Finding the strain along [0001] under uniaxial stress that gives SiSn2Pb (R3m) the wanted mean nearest-neighbour distance

We want to find the strain along [0001] under uniaxial stress at which SiSn2Pb (R3m) has a mean nearest-neighbour distance of 2.678 Å, within 0.001 Å. The runs are done with MACE-MPA-0 in MACE 0.3.16. Keep in mind that calculations are available only at -2, -1, 0, +1 and +2 %, so the answer has to be one of these settings.

The first run, at 0 %, gives 2.682 Å.

So far the result is too high. Recall that stretching a crystal usually moves its atoms apart. Following that, we try -1 % next and obtain 2.678 Å.

That is within the tolerance, which ends the search after two runs.